The following question is considered: which of 10 crystals of space group Pmm2 has an effective hole mass of 0.275 mₑ, within 0.060 mₑ? The effective hole mass is obtained with PBEsol in VASP 6.6.1, one candidate after another.

Earlier calculations provide the band gap for every candidate. These values are collected in the following table.

| candidate | band gap (eV) |
|---|---|
| AlGa5As3P3 | 1.218 |
| Hf3TiO8 | 2.679 |
| AlGa3SbP3 | 0.675 |
| KTi2BiO6 | 2.574 |
| Be3CdTe3Se | 2.005 |
| MgHgTeSe | 0.417 |
| Cs2Sn2Br3Cl3 | 0.390 |
| MgBeCd2Se4 | 1.385 |
| KScTi2O6 | 2.940 |
| Zr3TiS8 | 0.792 |

For crystals of space group Pmm2, a larger band gap has mostly been found to go with a larger effective hole mass in earlier results, and the choice of the next candidate is guided accordingly. The search begins with KTi2BiO6, and its effective hole mass is found to be 1.449 mₑ. The value is too high. The next candidate is therefore AlGa5As3P3, whose band gap is smaller, at 1.218 eV, and for which 0.173 mₑ is obtained. From a straight line through the two most recent results, a band gap of about 1.326 eV is expected to meet the target. The next candidate is MgBeCd2Se4, whose band gap of 1.385 eV comes closest, and the result is 0.286 mₑ. The search is concluded with MgBeCd2Se4, whose value of 0.286 mₑ satisfies the target of 0.275 mₑ.